Here's the question. We have 13 films that contain aluminium. Which one has an ionisation energy of 5.94 eV, within 0.05 eV? We calculate the ionisation energy with PBEsol in VASP, one candidate at a time. The table below shows the band gap for each candidate. We have these from earlier calculations.

| candidate | crystal structure | film | band gap (eV) |
|---|---|---|---|
| Al3Ga2AsP4(11-20) | R3m | 5.8 Å | 0.36 |
| AlH3(001) | Pnnm | 8.6 Å | 2.09 |
| Al2In3SbP4(010) | Cm | 8.2 Å | 1.20 |
| ScAl2InO6(10-10) | P-3m1 | 11.2 Å | 1.89 |
| Al2GaSb3(11-20) | P3m1 | 8.7 Å | 0.60 |
| AlIn4Sb5(100) | Imm2 | 9.1 Å | 0.72 |
| La2ScAlO6(11-20) | R-3 | 8.3 Å | 3.59 |
| LiAlS2(11-20) | R3m | 11.3 Å | 2.17 |
| AlGa4P5(100) | I-4m2 | 5.8 Å | 0.31 |
| Al2O3(010) | Pbcn | 4.8 Å | 2.39 |
| AlTlSeS(11-20) | R3m | 7.3 Å | 1.12 |
| AlGaInBiSb4(100) | I-4 | 6.4 Å | 0.65 |
| Li2AlGaO4(010) | C2/m | 7.1 Å | 2.67 |

Earlier results for films that contain aluminium show a pattern. Those with a larger band gap mostly have a higher ionisation energy. We use that to pick the next candidate. We start with Li2AlGaO4(010). Its ionisation energy comes out at 5.84 eV. That's below the target. We go for a larger band gap: La2ScAlO6(11-20), with 3.59 eV. Result: 5.92 eV. This crystal fits. The search ends here.